Finding the strain along [110] under uniaxial stress that gives Si3Sn (P-4m2) a chosen minimum direct gap

For Si3Sn (P-4m2), the minimum direct gap should reach 0.843 eV, within 0.007 eV. The strain along [110] under uniaxial stress needed is found with G0W0@PBE in ABINIT. All structures had first been relaxed, using PBE. Calculations are available only at 0, +0.75, +1.5 and +2.25 %.

The first result, at 0 %, is 0.884 eV. At the first setting, which lies at one end of those available, the value is too high. It follows that the next candidate is +0.75 %. This run gives 0.847 eV. That is close enough to 0.843 eV. The search needed two runs in all.